For MnS (rock salt), the biaxial strain in the (001) plane is sought at which the density of states near the Fermi level equals 0.476 states/eV per atom within a tolerance of 0.007 states/eV per atom. The calculations are done with PBE in GPAW 26.7.0. A run may be performed at each of the settings -2.4, -1.2, 0, +1.2 and +2.4 %, but at no other setting.

The initial calculation at -2.4 % yields 0.558 states/eV per atom. The first run, at the extreme setting, gave a value that was too high, which leaves only one direction open. The run at 0 % comes next and yields 0.520 states/eV per atom. The straight line through the two most recent results meets the target at roughly +2.8 %. At +2.4 %, the nearest setting available, the result is 0.460 states/eV per atom. Drawing a straight line through the last two points puts the target near +1.8 %. The next run is therefore made at +1.2 %, the nearest available setting, and gives 0.494 states/eV per atom. Neither +1.2 % nor +2.4 % gives a result within the tolerance, although the target of 0.476 states/eV per atom lies between them and they are neighbours among the available settings. The nearer one is +2.4 %, with 0.460 states/eV per atom. By linear interpolation, the target would be reached at about +1.8 %.